Adjusting strain along [010] under uniaxial stress to reach a set volume per atom in Si2GeSnO8 (Pmmm)

This search looked for the strain along [010] under uniaxial stress that brought the volume per atom of Si2GeSnO8 (Pmmm) to 9.395 Å³, with a tolerance of 0.005 Å³, using revPBE+D3(BJ) in CP2K. Runs were possible only at the following settings: 0, +0.5, +1 and +1.5 %.

At +1 %, the first run gave 9.464 Å³.

The run left the value too high. As stretching a crystal usually gives it more volume, the setting was moved to 0 %, and the result was 9.396 Å³. This met the tolerance, and no further runs were needed. In total, two runs were made.